The question for this entry: which of 12 crystals of space group Immm that contain silicon has a density of 7.55 g/cm³, within 0.10 g/cm³? We calculate the density with PET-OMat-S in UPET 0.3.1, one candidate at a time.

The table below lists the mean atomic mass of each candidate, which is already known.

```
candidate,mean atomic mass (u)
Mn3Fe6SiGe2,56.10
CoPt2Si6,68.62
CoNi2Si6,38.31
Co2Ni3Si10,38.32
CoPd2Si6,48.92
Co2PtSi6,53.50
W2MoSi6,70.24
VW3Si8,68.93
ZrNbSi2,60.08
Co2IrSi6,53.18
HfNbSi2,81.89
TiNbSi2,49.24
```

Earlier results tell us that for crystals of space group Immm that contain silicon, the density is mostly higher when the mean atomic mass is higher. That guides the choice here.

1. The first candidate is CoNi2Si6. Its density comes out as 4.88 g/cm³.
2. That is too low, so next we take a crystal with a higher mean atomic mass: ZrNbSi2, whose mean atomic mass is 60.08 u. It gives 5.84 g/cm³.
3. The result is below the target. We move to a higher mean atomic mass and pick W2MoSi6 (70.24 u), which gives 8.55 g/cm³.
4. The linear estimate says a mean atomic mass of about 66.49 u. We pick CoPt2Si6, whose mean atomic mass of 68.62 u is the closest available, and obtain 7.57 g/cm³.

This is close enough to the target of 7.55 g/cm³, and the search ends with this crystal after four runs.